Target: a maximum zone-centre phonon frequency without LO shift of 154.2 cm⁻¹, within 10.0 cm⁻¹. The candidates are 15 crystals that contain rubidium. We run PBEsol calculations in VASP, one crystal after another. For each candidate, the volume per atom is known from earlier calculations. The table lists these values.

| candidate | volume per atom (Å³) |
|---|---|
| Rb2AlInSe4 (I-42m) | 28.55 |
| RbMg4ScAs4 (P2/m) | 23.33 |
| RbAuSe (Cmcm) | 31.98 |
| RbPTeH2O3 (Cm) | 17.35 |
| RbMgCuF4 (P4/mmm) | 16.09 |
| Rb2Li2Br2O (I4/mmm) | 23.53 |
| Rb2SeCl6 (Fm-3m) | 27.51 |
| RbBr2F (P4/mmm) | 29.30 |
| Rb2Pt3S4 (Fmmm) | 24.68 |
| Rb2WCl6 (Fm-3m) | 26.49 |
| CsRbGeI6 (F-43m) | 39.49 |
| Rb2BaZnF6 (P4/mmm) | 20.42 |
| RbYF4 (R-3m) | 16.69 |
| RbYO2 (R-3m) | 16.73 |
| Rb3Ag3As2 (R-3m) | 29.05 |

Among crystals that contain rubidium, a larger volume per atom mostly goes with a lower maximum zone-centre phonon frequency without LO shift. This comes from earlier results. It helps us pick the next candidate. The first candidate is RbAuSe. Its maximum zone-centre phonon frequency without LO shift comes out as 235.6 cm⁻¹. This is too high. So we pick a crystal with a larger volume per atom: CsRbGeI6, at 39.49 Å³. It gives 159.8 cm⁻¹. This is the crystal the search was after. It took two runs to find it.